We calculate the maximum zone-centre phonon frequency without LO shift of 9 crystals that contain sulfur one after another, with MACE-MPA-0+D3(BJ) in MACE, until one lands within 3.0 cm⁻¹ of 254.2 cm⁻¹.

For every candidate, the mean atomic mass is known in advance:

```
candidate,structure,mean atomic mass (u)
Sn3Se4S2,Cm,81.79
Zn3Cd2HgS6,P3m1,67.83
PtSnS4,P-3m1,73.67
In4Te2SeS,Pm,103.19
Sn3Se4S2,P3m1,81.79
LaLuS3,P2_1/m,82.01
LiNbS3,R3c,39.21
Zn4Cd4Te7S,Cm,102.28
MgHgS2,P3m1,72.25
```

Earlier results for crystals that contain sulfur show a trend: as the mean atomic mass grows, the maximum zone-centre phonon frequency without LO shift mostly falls. This trend steers the choice of the next candidate. The candidate LiNbS3 goes first and gives 422.6 cm⁻¹. The result exceeds the target. We move to a higher mean atomic mass and pick In4Te2SeS (103.19 u), which gives 254.9 cm⁻¹. This crystal is the one the search looks for, and the search ends after two runs.